For GaAlN2 (P3m1), the share of Ga replaced by In that brings the band gap to 1.33 eV within 0.10 eV was sought through calculations with LDA in CP2K. Results can be obtained at 0, 33.3, 66.7 and 100 %, and at no other settings.

A first run was made at 100 % and gave 1.08 eV. Since the first run, at the outermost setting, gave too low a value, only one direction was left open. Accordingly, 33.3 % was examined next, and 2.29 eV was obtained. As the target is bracketed by 33.3 % and 100 %, the next calculation was carried out at 66.7 %, which gave 1.65 eV. The search ended without a suitable setting. The target of 1.33 eV lies between the results for the neighbouring settings 66.7 % and 100 %, but neither is within the tolerance. The closer of the two is 100 %, with 1.08 eV, and a straight line between the two results reaches the target at about 85 %.